Using PBE in VASP 6.6.1, I vary the biaxial strain in the (0001) plane until the band gap of Y2Sc2Al3N7 (R-3m) is 0.391 eV to within 0.004 eV. For this, I am restricted to runs at 0, +1.2, +2.4 and +3.6 %.

The first run, at 0 %, gives 0.356 eV. My starting point was already at the end of the range, and the result there was too low. That leaves only one direction to go, so the next run was +2.4 %, which gave 0.419 eV.

Drawing a straight line through the last two points puts the target near +1.3 %. At +1.2 %, the nearest available, the result is 0.391 eV. Close enough to 0.391 eV. Search done.